# Setting the density of HfTi2Pb3O9 (Cmmm) through the pressure

The density of HfTi2Pb3O9 (Cmmm) should reach 9.211 g/cm³, within 0.030 g/cm³. The pressure needed for this is found from PBEsol calculations in the unnamed plane-wave code. Calculations are available only at the following settings: 0, 3, 6 and 12 GPa.

At 0 GPa, the first run yields 9.042 g/cm³.

The value so far is too low. Since pressure raises the density, the next run uses 6 GPa, which gives 9.337 g/cm³.

A straight line through the two latest runs gives about 3.4 GPa. Rounded to the nearest setting, 3 GPa, the run yields 9.194 g/cm³.

The value falls inside the tolerance around the target, 9.211 g/cm³, and the search ends.